The transverse speed of sound was to come to 3.434 km/s, within 0.070 km/s, for one of 9 crystals of three elements. The candidates were calculated singly with PET-OMat-S in UPET. Earlier calculations had already given the mean nearest-neighbour distance of every candidate. These values are listed below.

| candidate | structure | mean nearest-neighbour distance (Å) |
|---|---|---|
| Hf6Ga2W | P-62m | 2.828 |
| Lu2NiSi3 | P-6m2 | 2.524 |
| VNiCu | Imm2 | 2.511 |
| MnFeNi2 | I4/mmm | 2.516 |
| Co3PdSi4 | R3 | 2.345 |
| Mg4HgTe5 | I-4 | 2.825 |
| CoPdSi2 | P4mm | 2.357 |
| Cu4AuPd3 | Pmm2 | 2.622 |
| Ti5MoC6 | C2/m | 2.162 |

The choice was guided by earlier results for crystals of three elements, in which a larger mean nearest-neighbour distance mostly went with a lower transverse speed of sound.

1. For Ti5MoC6, the first candidate, the transverse speed of sound came out as 5.684 km/s.
2. This was too high, so a crystal with a larger mean nearest-neighbour distance came next: Lu2NiSi3, whose mean nearest-neighbour distance was 2.524 Å. It gave 2.399 km/s.
3. From the last two results, a linear estimate placed the target near a mean nearest-neighbour distance of 2.410 Å. The candidate closest to this, CoPdSi2 with 2.357 Å, gave 3.016 km/s.
4. The result was too low. Next came Co3PdSi4, with a smaller mean nearest-neighbour distance of 2.345 Å, which gave 3.426 km/s.

The crystal sought had been found, after four runs.